From a set of 11 point defects in crystals that contain aluminium, a crystal with a maximum gap near the Fermi level of 3.42 eV, allowing a deviation of 0.10 eV, is to be found. Each candidate is calculated individually in the unnamed code at the PBEsol level.

Values of distance to the site's neighbours from earlier calculations are given for each candidate in the following table.

| candidate | crystal structure | defect | mean distance to neighbours (Å) |
|---|---|---|---|
| Na2Al3AgO6 | C2/m | Pb-doped, cell of 48 atoms | 2.24 |
| AlGaIn2As2P2 | Cm | Pb-doped, cell of 32 atoms | 2.69 |
| AlGa3As2P2 | Cm | Cd-doped, cell of 32 atoms | 2.55 |
| AlN | wurtzite | O-doped, +2.4% biaxial strain in the (0001) plane, cell of 48 atoms | 1.98 |
| AlGa3SbAsP2 | Aem2 | Si-doped, cell of 32 atoms | 2.34 |
| AlGa3O6 | R3 | Sn-doped, cell of 40 atoms | 2.13 |
| GaAlSb2 | P3m1 | Mg-doped, cell of 48 atoms | 2.73 |
| BaLaAlS4 | P2_1/m | Si-doped, cell of 28 atoms | 2.12 |
| YAlGaInO6 | R3 | Sn-doped, cell of 40 atoms | 2.24 |
| YAl3B4O12 | R32 | In-doped, cell of 40 atoms | 1.96 |
| Al6Sb3As2P | P31m | 16.7% Se | 2.55 |

For point defects in crystals that contain aluminium, it is known from earlier results that a larger distance to the site's neighbours is mostly accompanied by a smaller maximum gap near the Fermi level. This trend is used to select the next candidate. A first calculation is made for Pb-doped Na2Al3AgO6, yielding 1.18 eV. This result is below the target, so a crystal with a smaller distance to the site's neighbours is taken next: In-doped YAl3B4O12, whose distance to the site's neighbours is 1.96 Å. It gives 4.35 eV. A linear estimate from the last two results places the target near a distance to the site's neighbours of 2.04 Å. The closest remaining candidate is O-doped AlN, at 1.98 Å, which yields 3.39 eV. This is within the tolerance around the target of 3.42 eV, so this crystal is the one sought. The search is ended after three runs.